The aim was a lattice parameter a of 4.0736 Å for Sb2TeSe2 (R-3m), with a tolerance of 0.0030 Å, reached by varying the pressure. All runs were done in MACE at the MACE-MPA-0+D3(BJ) level. Runs were available for 0, 0.5, 1 and 2 GPa, and only for these.

The run at 0 GPa came first and yielded 4.1262 Å. The value so far was too high. Because pressure usually shortens the lattice parameters, the next run used 1 GPa, which gave 4.0988 Å.

Taking a straight line through the previous two runs, the target lay at about 1.92 GPa. 2 GPa was the nearest setting available and gave 4.0732 Å. That met the target: at 2 GPa, the result was 4.0732 Å, after three runs in all.